### A search of films with (11-20) faces that contain bromine for a given minimum direct gap

Among 8 films with (11-20) faces that contain bromine, which has a minimum direct gap of 0.9 eV, within 0.1 eV? We calculate the minimum direct gap for one candidate after another with r2SCAN in the unnamed code.

The mean nearest-neighbour distance of each candidate is known from earlier calculations and is listed below.

| candidate | crystal structure | film | mean nearest-neighbour distance (Å) |
|---|---|---|---|
| RbBrO3(11-20) | R3m | 9.2 Å | 1.923 |
| GaAgBrN(11-20) | R3m | 6.6 Å | 2.120 |
| LiCuBrCl(11-20) | P3m1 | 7.8 Å | 2.315 |
| Ca2BrCl3(11-20) | P-6m2 | 7.1 Å | 2.659 |
| RbPb2AsBr2(11-20) | P-6m2 | 6.4 Å | 3.036 |
| K2SeBr2O5(11-20) | – | 12 Å, Se at the surface | 1.957 |
| CsIBr2(11-20) | R-3m | 12.8 Å | 2.978 |
| KBrO3(11-20) | R3m | 8.9 Å | 1.887 |

For films with (11-20) faces that contain bromine, earlier results indicate that the minimum direct gap is mostly smaller where the mean nearest-neighbour distance is larger. The choice of candidates follows this trend. The first candidate is LiCuBrCl(11-20). Its minimum direct gap comes out as 2.8 eV. The result exceeds the target. We therefore choose CsIBr2(11-20), whose mean nearest-neighbour distance is larger (2.978 Å), and obtain 2.3 eV. This result is too high. A crystal with a larger mean nearest-neighbour distance is tried next. That is RbPb2AsBr2(11-20), with a mean nearest-neighbour distance of 3.036 Å. It gives 0.9 eV. The condition is satisfied, and the search is complete after three runs.